The task is to find the biaxial strain in the (001) plane at which Cu2ZnSnSe4 (I-42m) has a volume per atom of 24.26 Å³, within 0.04 Å³. Calculations with PBE in VASP provide the answer. You can run the calculation only at 0, +1.5, +3 and +4.5 %.

A first calculation at 0 % gives 23.99 Å³. The current value is too low. From physics we know that stretching a crystal usually gives it more volume, so +3 % is the sensible next choice. It yields 24.50 Å³. A straight line through the two latest points meets the target at roughly +1.6 %. At +1.5 %, the nearest setting, the result is 24.26 Å³. With this result the search is complete.